Finding the biaxial strain in the (0001) plane that gives CrB2 (P6/mmm) a chosen net spin moment per atom

Suppose we want the net spin moment per atom of CrB2 (P6/mmm) to be 0.09 μB, within 0.01 μB. At which biaxial strain in the (0001) plane does this happen? We find out through calculations with PBEsol, run in VASP. Only -1.5, 0, +1.5 and +3 % are available as settings for the runs, and any answer must be chosen from among them.

The first run is made at 0 % and gives a value of 0.22 μB. This is too high, but from a single run we cannot yet tell which way to go, so we make a second run at −1.5 %. It gives 0.25 μB. The last step went the wrong way, so the next run is at +1.5 %, on the other side. It gives 0.11 μB. That step helped, though not enough. Going further, to +3 %, we get 0.09 μB. The result lies within the tolerance, which means the search is finished. Reaching 0.09 μB took four runs.